Which strain along [100] under uniaxial stress brings the volume per atom of LaPd2Ge2 (I4/mmm) to 20.183 Å³, within 0.010 Å³? PBE calculations in CP2K 2026.2 give the answer. We can run at 0, +1, +2 and +3 % only.

The first run, at +3 %, gives 20.359 Å³.

The current result is too high. This points to +1 %, because stretching a crystal usually gives it more volume, and the run at +1 % gives 20.183 Å³. That is close enough to the target of 20.183 Å³, and the search stops after two runs.